At which strain along [0001] under uniaxial stress does the Fermi velocity of InAuTeSe (R3m) reach 4.35 ×10⁵ m/s, within 0.01 ×10⁵ m/s? We answer this with rVV10 calculations in VASP. Structures were relaxed beforehand with PBE. Calculations are available only at 0, +0.8, +1.6 and +2.4 %.

At 0 %, the result is 4.28 ×10⁵ m/s. The opening run at an extreme setting came out too low, which leaves settings on one side only. At +1.6 %, the value is 4.33 ×10⁵ m/s. A straight line through the last two runs reaches the target at about +2.24 %. The nearest available setting, +2.4 %, gives 4.36 ×10⁵ m/s. This is within tolerance of the target, and no further runs are needed.

The following table collects all runs above, in order of execution.

```
strain (%)  mean Fermi velocity (×10⁵ m/s)
0                                     4.28
1.6                                   4.33
2.4                                   4.36
```